Using Quantum ESPRESSO with PBEsol, we searched for the strain along [0001] under uniaxial stress that brought the lattice thermal conductivity at 300 K of La2O3 (P-3m1) to 4.35 W/(m K), within a tolerance of 0.06 W/(m K). Only the settings -3.6, -2.4, -1.2 and 0 % were available for the calculations.

The first run, at 0 %, gave 3.94 W/(m K).

Since the opening run at an outermost setting fell short of the target, the search continued on the one remaining side, with -1.2 %, which yielded 4.32 W/(m K). This met the target of 4.35 W/(m K) within the tolerance, completing the search after two runs.